Search over strain along [001] under uniaxial stress for a chosen uniaxial stress of TiCo2 (cubic Laves)

At which strain along [001] under uniaxial stress does the uniaxial stress of TiCo2 (cubic Laves) come to −3.57 GPa, within 0.70 GPa? Calculations with PBE in CP2K 2026.2 answer this. Results are available for -3, -1.5, +1.5 and +3 %, and nowhere in between.

The search opens with a run at +3 %, which gives 6.60 GPa.

The value so far is too high. Since more stretching needs more tensile stress, the next run uses −1.5 %, which gives −3.54 GPa. With the target of −3.57 GPa met within the tolerance, the search ends.